Crystals of space group Cmmm: which one has the wanted minimum direct gap

This search covers 11 crystals of space group Cmmm. The goal is a minimum direct gap of 2.09 eV, within 0.10 eV. Each candidate is calculated in turn with r2SCAN in VASP. For reference, the table gives the formation energy of all candidates. The numbers are from earlier calculations.

```
candidate  formation energy (eV/atom)
Hf3TiO8                        -3.638
Sr2OF2                         -3.483
Na2YSe2F                       -2.159
CaZnO2                         -2.299
Ca3ZnO4                        -2.762
Na2YS2F                        -2.229
SnPb3S4                        -0.602
La4TeSO4                       -3.377
Na2YTe2F                       -1.917
VInO4                          -2.126
TiC3O8                         -0.241
```

Earlier results for crystals of space group Cmmm show a trend. Those with a higher formation energy mostly have a smaller minimum direct gap. This trend guides the choice of candidates.

1. The search starts with Sr2OF2. The result is 3.54 eV.
2. The result is above the target. The next candidate should have a higher formation energy. That is Na2YTe2F, at -1.917 eV/atom, which gives 1.67 eV.
3. The last two results, joined by a straight line, suggest a formation energy of about -2.269 eV/atom. CaZnO2 is nearest among those left, at -2.299 eV/atom. It gives 2.32 eV.
4. By a straight line through the last two results, the target lies near a formation energy of -2.164 eV/atom. The next candidate is Na2YSe2F, with -2.159 eV/atom. It gives 2.04 eV.

The search is complete after four runs. This crystal meets the target.